The basal-plane Drude plasma energy of TiTe2 (CdI2 type) should come to 4.06 eV, within 0.02 eV. The question is which pressure achieves this. Runs with PBE+D3(BJ) in VASP are used to find out. Only 0, 1, 2 and 4 GPa can be used. Other settings are not available for runs.

At 0 GPa, the first calculation gives 3.94 eV.
The first run used the setting at one end of the range. Its value was too low. Only settings on one side remain. The next run uses 2 GPa. It gives 4.18 eV.
The last two runs define a straight line. It meets the target near 1.0 GPa. The run is made at 1 GPa, the nearest setting, and gives 4.07 eV.
The result meets the target of 4.06 eV within the tolerance. The search stops after three runs.